Which of 11 crystals that contain hafnium has a mean nearest-neighbour distance of 2.0170 Å, within 0.0200 Å? The mean nearest-neighbour distance is calculated for one candidate at a time with MACE-MPA-0 in MACE.

The following table lists the known mean atomic mass of every candidate.

```
candidate	structure	mean atomic mass (u)
ZrHfVN3	I4mm	60
HfSn3O8	I-42m	55
Hf2Si2GeSnN8	Pm	51
HfCrN2	P-3m1	65
HfTi3N4	P-6m2	47
ZrHfSi4	Amm2	64
Zr2HfW3N6	P3	83
Sr2ZrHfP4	P2/m	71
ZrHf2SnO8	Immm	58
HfSn2O6	P-3m1	57
ZrHf2GeO8	P-4m2	54
```

For crystals that contain hafnium, earlier results point to a trend: a higher mean atomic mass mostly comes with a larger mean nearest-neighbour distance. The choice of candidates follows it.

A first calculation, for HfCrN2, yields a mean nearest-neighbour distance of 2.1829 Å. With the value above the target, ZrHf2SnO8 is tried next for its lower mean atomic mass of 58 u. The result is 2.0982 Å. A straight line through the last two results puts the target at a mean atomic mass of about 51 u. Of the candidates left, Hf2Si2GeSnN8 comes nearest (51 u), and it gives 1.8527 Å. With the value below the target, HfSn2O6 is tried next for its higher mean atomic mass of 57 u. The result is 2.1923 Å. According to a straight line through the last two results, the target corresponds to a mean atomic mass near 54 u. ZrHf2GeO8, whose mean atomic mass of 54 u is closest among those left, yields 2.0077 Å. With this crystal found, the search is complete after five runs.